**Screening crystals of three elements for a chosen band gap**

Among 9 crystals of three elements, one with a band gap of 0.507 eV, within 0.060 eV, is sought. Candidates are calculated one at a time with PBE+D3(BJ) in CP2K 2026.2.

Earlier calculations supply the following values of volume per atom:

| candidate | structure | volume per atom (Å³) |
|---|---|---|
| CaCd2P2 | P-3m1 | 21.942 |
| AlB3N4 | Imm2 | 10.201 |
| Cd3Te2Se | P31m | 32.816 |
| B4PN3 | P-43m | 7.282 |
| GaInO3 | P6_3/mmc | 11.955 |
| In2SbN | P-4m2 | 24.258 |
| SiTeO4 | Cmmm | 11.298 |
| In5AsP4 | Imm2 | 26.392 |
| Cd4TeSe3 | P-43m | 30.454 |

The choice is guided by earlier results for crystals of three elements: where the volume per atom is larger, values of band gap are mostly lower.

Calculated first, Cd3Te2Se gives 0.416 eV. That is too low, so a crystal with a smaller volume per atom comes next: Cd4TeSe3, with 30.454 Å³. It gives 0.482 eV. That meets the target of 0.507 eV, and the search stops after two runs.